Problem: at which pressure does the mean nearest-neighbour distance of InCo4Bi (P-6m2) reach 2.4558 Å, within 0.0020 Å? Calculations with PBEsol in GPAW answer this. Only the following settings are available for calculation: 0, 3, 6 and 12 GPa.

A first calculation at 0 GPa returns 2.4724 Å. The value so far is too high. Since pressure usually brings the atoms closer together, the next run uses 3 GPa. It gives 2.4643 Å.

From the last two runs, a straight line puts the target near 6.1 GPa. Taking the closest setting, 6 GPa, gives 2.4554 Å. This meets the target 2.4558 Å within the tolerance. The search ends, having taken three runs.